### Which of the films with (11-20) faces has the wanted electron affinity

Which of 13 films with (11-20) faces has an electron affinity of 3.300 eV, within 0.080 eV? To find out, I calculated the electron affinity for one candidate at a time. I used PW91 in SIESTA. The structures used here come from an earlier relaxation with PBEsol. The next table shows one value per candidate. It is the band gap, taken from earlier calculations.

```
candidate           crystal structure             film  band gap (eV)
Al2PN(11-20)                     P3m1            6.9 Å            1.6
Mg2Zn3Se2S3(11-20)                R3m            3.9 Å            3.3
GaIn2SbAs2(11-20)                P3m1            6.5 Å            0.3
Cd4HgTe5(11-20)                   R3m            4.6 Å            2.1
ScZnInO4(11-20)                   R3m            8.5 Å            2.0
CdGeN2(11-20)                    P3m1            4.9 Å            0.3
AlInP2(11-20)                     R3m            6.0 Å            0.6
AlInSe3(11-20)                    R3c           10.0 Å            0.9
In2SbP(11-20)                    P3m1            8.7 Å            1.2
VGaC2(11-20)                   P6_3mc            8.3 Å            0.4
Hf2NiPtSn2(11-20)                 R3m            4.4 Å            0.3
Si(11-20)                    P6_3/mmc  9.6 Å, H-capped            1.4
LaYO3(11-20)                     P3m1            5.7 Å            3.0
```

Among films with (11-20) faces, a larger band gap mostly goes with a smaller electron affinity. This is known from earlier results. It helps us choose the next candidate.

The search begins with AlInP2(11-20). Its electron affinity is 4.792 eV. The last result is above the target. So I looked for a larger band gap. Cd4HgTe5(11-20) has a band gap of 2.1 eV and gives 3.112 eV. The last two results define a straight line. On this line, the target lies at a band gap of about 1.9 eV. The next candidate is ScZnInO4(11-20), with 2.0 eV. It gives 3.303 eV. The target of 3.300 eV is met within the tolerance. The search over crystals took three runs.